The question is: what isotropic strain brings the band gap of BaF2 (fluorite) to 6.73 eV, to within 0.03 eV? The calculations use PBEsol in the unnamed plane-wave code. Only the following settings can be used in a run: -2.75, 0, +0.85 and +2.24 %.

We start at 0 %. The result is 6.83 eV. The result is too high, and one point does not give a direction. A second run at +2.24 % gives 6.55 eV. A linear estimate from the last two runs puts the target near +0.80 %. We use the closest available setting, +0.85 %. It gives 6.72 eV. No further runs are needed, because this value is within the tolerance. In total, the search took three runs.